### Finding the biaxial strain in the (001) plane that gives CaPbTe2 (P4/mmm) a chosen volume per atom

For CaPbTe2 (P4/mmm), which biaxial strain in the (001) plane gives a volume per atom of 34.7 Å³, within 0.1 Å³? We answer this with calculations in UPET 0.3.1, using PET-MAD-S 1.6. The choice of settings is limited to 0, +0.8, +1.6 and +2.4 %, and no further values can be calculated.

We begin at +2.4 %, which gives 35.2 Å³. The current value is too high. It is known that stretching a crystal usually gives it more volume, so the appropriate next step is +1.6 %, for which the value is 34.7 Å³. The result falls within the tolerance, so no further runs are needed. In all, two runs were made.